Mean nearest-neighbour distance of BAsC2 (Pmm2) as a function of biaxial strain in the (100) plane

To locate the biaxial strain in the (100) plane that brings the mean nearest-neighbour distance of BAsC2 (Pmm2) to 1.7601 Å (tolerance 0.0020 Å), we carried out a series of LDA calculations with Quantum ESPRESSO 7.5. Calculations are available only at the following settings: -1, 0, +1 and +2 %.

The first run, at 0 %, gives 1.7404 Å.
It is known that stretching a crystal usually moves its atoms apart. As the value so far was too low, the search moved to +2 %, where the result was 1.7615 Å.
The result is within the tolerance, so no further runs were required.
Interpolation between the calculated points places the exact value of 1.7601 Å near +1.87 %.